For AlGa3In2N6 (P3m1), the aim is a mean nearest-neighbour distance of 1.997 Å, within 0.002 Å. The biaxial strain in the (11-20) plane is varied, and each setting is calculated with PBE in VASP. Calculations are available only at -1.6, -0.8, 0, +0.8 and +1.6 %.

At 0 %, the first calculation gives 1.980 Å. The value so far is too low. It is known that stretching a crystal usually moves its atoms apart. The next run therefore uses +0.8 %, which gives 1.988 Å.

A straight line through the last two runs reaches the target at about +1.70 %. The nearest available setting is +1.6 %, which gives 1.997 Å. This result is within the tolerance. No further run is needed.